Calculations with PBEsol in VASP 6.6.1 are used to determine the strain along [001] under uniaxial stress at which the density of NiRuMo6 (Pm-3) equals 10.692 g/cm³, within 0.010 g/cm³. Calculations can be carried out at the following settings only: -4.5, -3, -1.5 and 0 %.

A first run is made at -3 %, and a value of 10.612 g/cm³ is obtained. It is known that stretching a crystal usually lowers its density. With the current value too low, the setting is therefore moved to -4.5 %, and 10.686 g/cm³ is obtained. This is within the tolerance, and the search is ended.